We search for the pressure at which the lattice parameter a of CuSbC2O6 (R-3) reaches 4.8878 Å within 0.0010 Å, computing each run with PET-MAD-S 1.6 in UPET. We restrict the calculations to the settings 0, 1.5, 3 and 4.5 GPa, since the setup admits no others.

The first run, at 1.5 GPa, gives 4.8961 Å. So far the value is too high. We know that pressure usually shortens the lattice parameters. The next run therefore uses 3 GPa and returns 4.8883 Å. The value falls within the tolerance. We stop the search.